## Screening crystals that contain bismuth for a target band gap

For 8 crystals that contain bismuth I look for a band gap of 1.5 eV, allowing 0.1 eV. The band gap is calculated in ABINIT with LDA, one candidate after another. The structures used here had been relaxed beforehand with PBEsol, not with the method of the calculations themselves.

Each candidate's mean atomic mass is given below. These values are known before the search starts.

```
candidate     structure  mean atomic mass (u)
VFeBi      half-Heusler                   105
AgBiO2             R-3m                    87
PtBi2              Pa-3                   204
Rb2KBiF6          Fm-3m                    53
In2BiP              R3m                   117
ScBiSeO2           I4mm                    73
Ba2BiAsO6         Fm-3m                    65
AlGaBi2            P3m1                   129
```

In earlier results for crystals that contain bismuth, crystals with a higher mean atomic mass mostly had a smaller band gap. I rely on this when picking the next candidate.

ScBiSeO2 comes first and gives 1.3 eV. To bring the value up I take Ba2BiAsO6, whose mean atomic mass of 65 u is lower. It yields 1.5 eV. The search is complete after two runs, since this is the crystal sought.